Target: a maximum zone-centre phonon frequency without LO shift of 241.90 cm⁻¹ for ZrHfSe4 (single layer), within 1.00 cm⁻¹. I vary the biaxial strain in its plane and calculate with PET-MAD-S 1.6, using UPET. I have no settings other than 0, +1, +2 and +3 % to work with.

First run, at 0 %: 244.33 cm⁻¹.

Since the first run sat at an extreme setting and gave too high a value, only one direction is left to search. The next run used +1 %. It gave 238.49 cm⁻¹.

I found no setting within the tolerance. Between the neighbours 0 % and +1 % the result passes 241.90 cm⁻¹, at about +0.4 % if I draw a straight line. The nearer of the two is 0 %, with 244.33 cm⁻¹.